Which of 12 films that contain oxygen reaches a minimum direct gap of 2.39 eV, within 0.10 eV? To answer this, I computed the minimum direct gap of one candidate at a time with LDA in VASP 6.6.1.

The mean nearest-neighbour distance of every candidate is known from earlier calculations and is given in the following table.

| candidate | crystal structure | film | mean nearest-neighbour distance (Å) |
|---|---|---|---|
| Hf3Sn2O10(100) | – | 9 Å, Sn at the surface | 2.0625 |
| Na4Br2O(001) | I4/mmm | 21.8 Å | 2.4141 |
| SiO2(10-10) | R32 | 4.6 Å | 1.6037 |
| Bi2TeO2(100) | I4/mmm | 3.9 Å | 2.2938 |
| Si2N2O(110) | – | 14 Å, N at the surface | 1.6522 |
| Li2HfO3(100) | C2/m | 9.3 Å | 1.9850 |
| MgZn3O4(11-20) | P3m1 | 4.8 Å | 1.8802 |
| HfSiO4(110) | I4_1/amd | 6.9 Å | 1.7123 |
| MgZnO2(11-20) | R-3m | 5.9 Å | 1.9849 |
| YAlO3(11-20) | P3m1 | 9.9 Å | 1.8487 |
| ZrHfO4(110) | I4_1/a | 7.1 Å | 1.9972 |
| Au4S3O3(100) | C2 | 8.6 Å | 2.0721 |

The choice of candidates was guided by earlier results for films that contain oxygen, in which a larger mean nearest-neighbour distance was mostly accompanied by a smaller minimum direct gap. I began with Hf3Sn2O10(100) and found a minimum direct gap of 0.79 eV. With the result too low, I selected YAlO3(11-20), which has a smaller mean nearest-neighbour distance of 1.8487 Å. It yielded 2.86 eV. A straight line through the last two results puts the target at a mean nearest-neighbour distance of about 1.8972 Å. Of the remaining candidates, MgZn3O4(11-20) comes closest, at 1.8802 Å, and it gave 1.87 eV. The search did not yield a crystal with the target value of 2.39 eV. From the trend in my results and the rule I followed, the mean nearest-neighbour distance of such a crystal should lie between 1.8487 Å and 1.8802 Å, but no candidate that I have not yet computed falls there. The closest was YAlO3(11-20), with 2.86 eV.